Consider AgBiTeSe (R3m). Calculations with CHGNet 0.3.0 in the chgnet package are used to find the biaxial strain in the (11-20) plane at which its strain normal to the plane equals −1.47 %, to within 0.30 %. Only the settings -2.4, -1.2, +1.2 and +2.4 % are open to calculation, so the search proceeds over this list alone.

Starting at +2.4 %, we find −3.24 %. At this stage the value is too low. It is known that a crystal that is stretched in a plane usually gets thinner across it, and so the setting +1.2 % should bring the value closer to the target. The run gives −1.61 %. The result is within the tolerance of the target, so we stop here, having made two runs.